### Finding the biaxial strain in the (010) plane that gives Si (C2/m) a desired minimum optical phonon frequency

The question addressed here is at which biaxial strain in the (010) plane the minimum optical phonon frequency of Si (C2/m) reaches 108.6 cm⁻¹, within 1.0 cm⁻¹, and it is answered by HSE06 calculations in the unnamed code. Calculations are available only at 0, +1.2, +2.4 and +3.6 %, so the answer can be given only in terms of these settings.

The first run, at 0 %, gives 101.1 cm⁻¹. The opening run used a setting at the limit of the range, and its value turned out to be too low. This left only one side of the range open, so the search moved on to +2.4 %, where the value was 111.3 cm⁻¹.

The results at 0 % and +2.4 % bracket the target, and the next run accordingly uses +1.2 %, which lies between them. It yields 106.5 cm⁻¹. Since the target of 108.6 cm⁻¹ falls between the results at +1.2 % and +2.4 %, two adjacent settings, and neither is within the tolerance, the search concludes without a match. The nearer of the two is +1.2 %, which gave 106.5 cm⁻¹, and a linear interpolation suggests that the target would be reached near +1.7 %.